The question is which of 13 crystals of space group C2/m comes within 0.10 μB of a maximum lasting d-shell moment of 1.91 μB. Calculations with PBEsol+DMFT in w2dynamics check one candidate at a time. All structures were relaxed with PBEsol before these calculations. The DMFT results are for the paramagnetic state at 600 K.

Earlier calculations give the maximum instantaneous d-shell moment of each candidate:

| candidate | max. instantaneous moment of a d shell (μB) |
|---|---|
| Cr2CoSe4 | 3.4 |
| Nb2Se5 | 1.7 |
| Mg2VO3 | 3.0 |
| CoNi4 | 1.7 |
| CrAu4 | 4.4 |
| Ti3Co4Ag | 1.6 |
| Nb2Co7 | 1.7 |
| V2CdO6 | 1.5 |
| VAu4 | 3.0 |
| Nb2S5 | 1.6 |
| MgVO2 | 2.9 |
| CoPd5 | 2.0 |
| Mn2NiS4 | 2.2 |

The choice follows a trend seen in earlier results for crystals of space group C2/m. Those with a larger maximum instantaneous d-shell moment mostly have a larger maximum lasting d-shell moment.

For Cr2CoSe4, the first candidate, the calculation gives 3.09 μB.

Since the value is too high, we choose MgVO2, whose maximum instantaneous d-shell moment is smaller at 2.9 μB. Its result is 2.86 μB.

That is too high, so the next candidate has a smaller maximum instantaneous d-shell moment: CoPd5, at 2.0 μB. It gives 1.92 μB.

This crystal meets the target of 1.91 μB. The search ends after three runs.